Out of 11 crystals of space group Imm2, we want the one with a Young's modulus of 60.78 GPa within 4.00 GPa. The Young's modulus comes from LDA calculations in CP2K 2026.2, done candidate by candidate. From earlier calculations we already know the mean nearest-neighbour distance of every candidate. Here they are:

| candidate | mean nearest-neighbour distance (Å) |
|---|---|
| Al3P2N | 2.048 |
| In4BAsP4 | 2.407 |
| Si5Sn | 2.362 |
| Si2Ge2PbC | 2.103 |
| Cd2HgTe2S | 2.670 |
| Al2InSb3 | 2.661 |
| Al2InSbAs2 | 2.502 |
| Al3AsP2 | 2.363 |
| In3AsP2 | 2.542 |
| Si5Ge | 2.337 |
| Ga3As2P | 2.372 |

Earlier results for crystals of space group Imm2 show that those with a larger mean nearest-neighbour distance mostly have a lower Young's modulus. We use this to guide the choice among the candidates.

We begin with Al3P2N and obtain 157.83 GPa.

Above target, so we go to Al2InSbAs2, whose mean nearest-neighbour distance is larger at 2.502 Å. Result: 85.93 GPa.

The linear estimate says a mean nearest-neighbour distance of about 2.661 Å. We pick Al2InSb3, whose mean nearest-neighbour distance of 2.661 Å is the closest available, and obtain 73.14 GPa.

Too high. The next candidate is Cd2HgTe2S, with a larger mean nearest-neighbour distance of 2.670 Å, and it gives 40.56 GPa.

End of search, four runs in total. To reach 60.78 GPa, the crystal would need a mean nearest-neighbour distance between 2.661 Å and 2.670 Å, as both the results and the search rule indicate. None of the remaining untried candidates lies there. The closest value we obtained was 73.14 GPa, for Al2InSb3.